**A wanted mean nearest-neighbour distance for HfTeSe (C2/m): finding the right pressure**

In this example, the pressure is sought at which the mean nearest-neighbour distance of HfTeSe (C2/m) reaches 2.692 Å, within 0.002 Å. The question is answered by calculations with r2SCAN+D3(BJ) in the unnamed plane-wave code. Runs are restricted to a fixed set of settings, namely 0, 2, 4 and 6 GPa.

First, the calculation is run at 0 GPa, giving 2.736 Å. A value that is too high has been obtained. As pressure usually brings the atoms closer together, the next run is made at 2 GPa. This run yields 2.720 Å. A straight line through the last two runs reaches the target at about 5.5 GPa. The nearest setting available is 6 GPa, where 2.692 Å is obtained. This is within the tolerance, so the search is complete.